Which of 11 crystals that contain arsenic has a band gap of 1.868 eV, within 0.030 eV? Candidates are run in turn with G0W0@PBE in VASP. Structures used here come from an earlier relaxation with PBEsol. Values of mean atomic mass, available for all candidates, are given in the following table.

\begin{tabular}{lrr}
\hline
candidate & structure & mean atomic mass (u) \\
\hline
Al3GaAs2P2 & P-4m2 & 45.3 \\
Ga2InAsP2 & I-4m2 & 65.2 \\
Al4AsP3 & P3m1 & 34.5 \\
Al4Sb2AsP & P-42m & 57.2 \\
Al4SbAs2P & P-42m & 51.3 \\
Al4SbAs3 & P3m1 & 56.8 \\
Al2GaAsP2 & P3m1 & 43.4 \\
AlInAsP & I2\_12\_12\_1 & 61.9 \\
Al4AsP3 & P-43m & 34.5 \\
Na3As2PBr2 & Fmm2 & 51.2 \\
Al2Ga2SbAs3 & Fmm2 & 67.5 \\
\hline
\end{tabular}

In earlier results for crystals that contain arsenic, mean atomic masses and band gaps mostly moved in opposite directions: a higher mean atomic mass, a smaller band gap. This trend guides the selection here.

1. First candidate: Ga2InAsP2. Calculated band gap: 1.502 eV.
2. The result is too low. Al4SbAs3, with a lower mean atomic mass (56.8 u), follows and gives 1.403 eV.
3. Contrary to the guiding rule, Al4SbAs3 is further from the target. Other factors besides mean atomic mass are involved, and the search goes on. Since the result is below target, Al2GaAsP2 is chosen for its lower mean atomic mass of 43.4 u. It gives 2.042 eV.
4. Fitting a straight line to the last two results gives a mean atomic mass near 47.0 u. Al3GaAs2P2, with 45.3 u, is closest among those left and returns 2.070 eV.
5. Al3GaAs2P2 deviates from the expected trend: its value moved away from the target. Mean atomic mass alone does not determine the outcome. Continuing. Since the result is above target, Na3As2PBr2 is chosen for its higher mean atomic mass of 51.2 u. It gives 1.895 eV.

That matches the target of 1.868 eV, so this crystal is the one sought. The search is complete after five runs.